## Finding a crystal with a set Debye temperature among crystals that contain selenium

Out of 14 crystals that contain selenium, we wanted the one whose Debye temperature is 214 K, give or take 5 K. Each candidate was calculated in turn with PET-OMat-S, using UPET.

Previous calculations provide the volume per atom of all candidates, as follows:

| candidate | volume per atom (Å³) |
|---|---|
| Li8SeS3 (Pm-3m) | 16.050 |
| Cd3Hg2Se3S2 (R3m) | 28.712 |
| Mg2Hg2SeS3 (P3m1) | 25.901 |
| ZrWSn2Se8 (C2/m) | 27.472 |
| CuAgHgGeSe4 (Ama2) | 26.010 |
| Sn2Pb2Te3Se (I4/mmm) | 33.068 |
| ZnSe (wurtzite) | 23.648 |
| Mg5ZnSe5S (Pm) | 25.732 |
| Li2AlGaTe2Se2 (P1) | 27.087 |
| In2CuAgSe2S2 (P-4) | 25.178 |
| AlGaIn2Se4S2 (P1) | 22.931 |
| InCuSeS (C2) | 23.590 |
| Rb2Pt3Se2S2 (Cmmm) | 27.863 |
| Y3Au3Se5S (R3) | 27.366 |

For crystals that contain selenium, earlier results suggest a trend: the volume per atom and the Debye temperature tend to move in opposite directions, so those with a larger volume per atom mostly have a lower Debye temperature. This guides which one to pick. I started with ZrWSn2Se8, which gives 189 K. The value is too low. Going to a smaller volume per atom leads to CuAgHgGeSe4 at 26.010 Å³, which gives 163 K. The result for CuAgHgGeSe4 moved away from the target, against the rule of thumb, so the volume per atom is not all that counts. The search goes on. Since the value falls short, the next candidate is ZnSe, whose volume per atom of 23.648 Å³ is smaller. The result is 266 K. From a linear estimate based on the last two results, a volume per atom of about 24.840 Å³ is needed. Among the remaining crystals In2CuAgSe2S2, at 25.178 Å³, is nearest to that. It gives 215 K. That is close enough to 214 K, so the search stops with this crystal.